We look for the biaxial strain in the (0001) plane that brings the volume per atom of Cr2AlC (P6_3/mmc) to 10.57 Å³, with a tolerance of 0.02 Å³. The calculations use PBEsol as implemented in VASP. The calculations are limited to a fixed set of settings, namely -2.25, -1.5, -0.75 and 0 %.

A first calculation at 0 % yields 10.79 Å³. So far the value is too high. Since stretching a crystal usually gives it more volume, the next run moves to the side that this points to, with -0.75 %, and gives 10.68 Å³. A linear estimate through the two most recent results points to about -1.50 %. At -1.5 %, the nearest setting available, we get 10.56 Å³. The result falls within the tolerance, which completes the search in three runs.